Which of the crystals of space group P1 reaches the wanted mean nearest-neighbour distance?

We search 15 crystals of space group P1 for one with a mean nearest-neighbour distance of 2.597 Å, within 0.030 Å, and calculate each candidate in turn with MACE-MPA-0+D3(BJ) in MACE 0.3.16. The known mean atomic mass of every candidate appears in the following table.

```
candidate      mean atomic mass (u)
ZrHfTi2O8                      41.1
Be2SiGeAs2P2                   41.3
Cs2BiSbO4                      82.6
SbAsP2                         64.7
CaAlGa3O7                      32.4
SnSeS                          76.6
ZrTiSi2N4O2                    28.3
Al5InAs3P3                     47.3
ZrSi3Ge2O12                    28.5
ZrHfBr2Cl6                     64.2
Zn2Ag4Si2S5O3                  51.7
InAgTeS                        95.6
Al6GaInAs8                     59.1
AlGa5Sb2As4                    76.6
YScSiGeO7                      31.5
```

Among crystals of space group P1, a higher mean atomic mass mostly goes with a larger mean nearest-neighbour distance, according to earlier results. This guides which candidate we try.

1. First comes ZrSi3Ge2O12, with a result of 1.675 Å.
2. We need a higher result, so we take Cs2BiSbO4, with a higher mean atomic mass of 82.6 u. The calculation gives 2.284 Å.
3. The result is too low. Next comes InAgTeS, whose mean atomic mass is higher at 95.6 u, and it yields 2.576 Å.

InAgTeS meets the target with 2.576 Å, after three runs.